## Search over pressure for a prescribed band gap in Zn3CdSe2S2 (P3m1)

Target: a band gap of 0.773 eV (tolerance 0.010 eV) for Zn3CdSe2S2 (P3m1), adjusted through the pressure. Method: PBE, GPAW 26.7.0. Within this data set, the setting takes the values 0, 2, 4, 6 and 8 GPa only.

Starting at 0 GPa, the calculation gives 0.705 eV. An end setting was used first and its value is too low. Only one side is left to search, and 2 GPa comes next, with 0.772 eV. This meets the target within the tolerance, so the search terminates.